Consider 11 crystals that contain phosphorus. Using PBEsol in the unnamed plane-wave code, we calculate the minimum direct gap candidate by candidate until one reaches 1.077 eV within 0.040 eV. From earlier calculations we have the formation energy for each candidate. These values are shown below.

| candidate | formation energy (eV/atom) |
|---|---|
| Al2In3P5 (Imm2) | -0.3512 |
| AlGa2AsP2 (P3m1) | -0.4213 |
| GaAlP2 (Ima2) | -0.4916 |
| B4SbAsP2 (Cm) | -0.0431 |
| Al2In2As3P (Amm2) | -0.3211 |
| AlGa4As4P (Cm) | -0.3540 |
| Al2Ga2InP5 (Imm2) | -0.4231 |
| Ga7As3P4 (R3) | -0.3659 |
| Al6Sb3As2P (Pm) | -0.2574 |
| GaIn5AsP5 (Pmm2) | -0.2221 |
| AlGa2AsP2 (Imm2) | -0.4200 |

For crystals that contain phosphorus, earlier results indicate that formation energy and minimum direct gap mostly run against each other. A higher formation energy tends to mean a smaller value of minimum direct gap, and we let this steer the search.

The search opens with Al2In3P5, whose minimum direct gap is 1.418 eV. The value lies above the target, so the next candidate should have a higher formation energy. We take Al6Sb3As2P, with -0.2574 eV/atom, and obtain 0.527 eV. If the last two results are joined by a straight line, the target falls at a formation energy of about -0.3153 eV/atom. The remaining candidate closest to this is Al2In2As3P, with -0.3211 eV/atom, and we find 0.828 eV. Having completed three runs, we can state the outcome of the exercise. The rule of the search, read against the results obtained, requires a formation energy between -0.3512 eV/atom and -0.3211 eV/atom if the crystal is to reach 1.077 eV. Since none of the remaining candidates has a formation energy in that range, the search stops here without a match, the nearest result being 0.828 eV for Al2In2As3P.